**Finding the right thickness of a film with (001) faces for a chosen mean nearest-neighbour distance in SiN2 (Pa-3)**

For SiN2 (Pa-3), the aim is a mean nearest-neighbour distance of 1.588 Å, within 0.001 Å. The question is what thickness of a film with (001) faces gets there, and HSE06 calculations in VASP answer it. Here the choice is restricted: a run can be set up at 4.4, 6.7, 8.9 and 11.1 Å, but nowhere else.

At 4.4 Å, the starting point, the result is 1.576 Å. With the first run at a limit of the range and its value too low, the remaining candidates all lie on one side. Trying 6.7 Å next gives 1.582 Å. Heading the right way but not yet there, the next calculation goes on to 11.1 Å. It returns 1.588 Å. Close enough: the search is complete.

Here are all of those runs side by side, in the order in which they were carried out.

| thickness (Å) | mean nearest-neighbour distance (Å) |
|---|---|
| 4.4 | 1.576 |
| 6.7 | 1.582 |
| 11.1 | 1.588 |